Screening films that contain zinc for a target band gap

To find which of 15 films that contain zinc came to a band gap of 1.72 eV, within 0.09 eV, candidates were calculated singly in VASP 6.6.1 with PBE.

The following table lists the mean nearest-neighbour distance of every candidate, as obtained in earlier calculations.

```
candidate,crystal structure,film,mean nearest-neighbour distance (Å)
ZnCdSeS(11-20),P3m1,6.1 Å,2.410
MgZn3SeS3(11-20),R3m,9.9 Å,2.346
ZnSiP2(11-20),P3m1,5.7 Å,2.237
Zn3Cd2SeS4(11-20),R3m,4.0 Å,2.345
ZnHgS2(11-20),P3m1,4.0 Å,2.326
Mg2ZnAl3(11-20),–,"9 Å, Zn at the surface",2.792
Zn3CdHg2Se6(010),Cm,12.7 Å,2.507
ZnCdTeSe(11-20),P3m1,4.4 Å,2.509
ZnPtSn2(10-10),P-3m1,7.6 Å,2.666
HfZnSb2(11-20),R3m,6.8 Å,2.720
ZnPd2(010),Pnma,8.4 Å,2.582
Zn3Se2S(11-20),P3m1,6.0 Å,2.369
ZnHgTeS(11-20),R3m,6.5 Å,2.441
ZrHfZn2(110),P4mm,6.5 Å,2.781
ZnSnO3(001),C2/m,7.7 Å,1.977
```

Among films that contain zinc, a larger mean nearest-neighbour distance had mostly gone with a smaller band gap in earlier results. The choice was guided by this.

1. The calculation for ZnSiP2(11-20), the starting candidate, gave 0.00 eV.
2. The value lay below the target, so ZnSnO3(001), with a smaller mean nearest-neighbour distance (1.977 Å), followed. It gave 1.66 eV.

The search ended here, since this was the crystal that had been sought.